## Screening crystals of space group Cm for a set value of minimum direct gap

This search runs through 12 crystals of space group Cm to find a minimum direct gap of 2.750 eV, allowing 0.090 eV. Calculations with LDA in GPAW 26.7.0 with local orbitals are done for one crystal at a time. Prior to the calculations, each structure was relaxed using r2SCAN.

The candidates and their known mean atomic masses are listed here.

```
candidate  mean atomic mass (u)
MgZnS2                    38.45
Cd5SnSeS5                 76.67
ZnCdTe2                  108.25
ZnCdSe2                   83.93
MgZnSe2                   61.91
AlGa2B3N6                 23.57
MgZnO2                    30.42
ZnCd2Se2S                 80.03
Al2Se2S                   48.79
CdZnS2                    60.48
ZrTi2GeO8                 32.30
MgZnTe2                   86.22
```

Previous results for crystals of space group Cm relate the two properties. Those with a higher mean atomic mass mostly have a smaller minimum direct gap, and this directs the choice. Starting with ZnCdSe2, the result is 0.597 eV. The value lies below the target. Next comes AlGa2B3N6, which has a lower mean atomic mass, namely 23.57 u, and gives 3.837 eV. Joining the last two results by a straight line gives a mean atomic mass of about 43.82 u for the target. Al2Se2S, whose mean atomic mass is 48.79 u, is the nearest remaining choice and gives 1.252 eV. The last two results, taken on a straight line, point to a mean atomic mass near 34.18 u. The next candidate is therefore ZrTi2GeO8, at 32.30 u, which gives 2.749 eV. The result matches the target of 2.750 eV within the tolerance. This crystal is the one looked for.